Choosing the pressure for LuNbO4 (P-4m2) to reach a set mean nearest-neighbour distance

The target is a mean nearest-neighbour distance of 2.0678 Å for LuNbO4 (P-4m2), to within 0.0007 Å. Runs with PBE in VASP 6.6.1 at different values of the pressure are used to locate it. The calculations are restricted to the following settings: 0, 5, 15 and 20 GPa.

Starting at 15 GPa, we obtain 2.0574 Å. With the value too low, the choice of the next setting follows from the fact that pressure usually brings the atoms closer together. Accordingly, 0 GPa is tried next, and it yields 2.0682 Å. This lies within the tolerance, which completes the search.